Which of the crystals of space group R3m that contain phosphorus meets the minimum optical phonon frequency requirement

Out of 11 crystals of space group R3m that contain phosphorus, one with a minimum optical phonon frequency of 53.8 cm⁻¹ is wanted, within 2.0 cm⁻¹. The minimum optical phonon frequency of each candidate is calculated separately, with PET-MAD-S 1.6 in UPET 0.3.1.

Earlier calculations give the bulk modulus of each candidate, as listed below.

```
candidate   bulk modulus (GPa)
In5As2P2N                67.39
B5As2P2N                167.88
AlB6P7                  150.33
Al5As2P2N                86.39
GaIn4As3P2               60.73
GaIn6P7                  65.91
Al7P3N4                 131.41
Al4SbAsP2                67.75
Ga5As2P2N                82.62
In5SbAs3P                54.23
Ga4InAs3P2               65.50
```

For crystals of space group R3m that contain phosphorus, earlier results indicate that the minimum optical phonon frequency is mostly higher where the bulk modulus is higher. The choice of candidates follows this trend.

A first calculation for Al7P3N4 gives a minimum optical phonon frequency of 63.4 cm⁻¹. Since the value is too high, the next choice is Al5As2P2N, with a lower bulk modulus of 86.39 GPa. The result is 63.2 cm⁻¹. This is too high, so the next candidate has a lower bulk modulus: Al4SbAsP2, whose bulk modulus is 67.75 GPa. It gives 54.1 cm⁻¹. That value is close enough to 53.8 cm⁻¹, so this crystal is the one sought, found after three runs.